# Matching a target mean nearest-neighbour distance in Al2AsP (P-4m2) through the biaxial strain in the (001) plane

Using PBE in CP2K, I searched for the biaxial strain in the (001) plane at which Al2AsP (P-4m2) has a mean nearest-neighbour distance of 2.411 Å, within 0.001 Å. The available runs are at -1, 0, +1 and +2 %, and computing at any other setting was not possible.

Starting at 0 %, the result is 2.420 Å.

Given that stretching a crystal usually moves its atoms apart and that the result is too high, -1 % is next. That run returned 2.411 Å.

With that, the target is met within tolerance and no further runs are needed.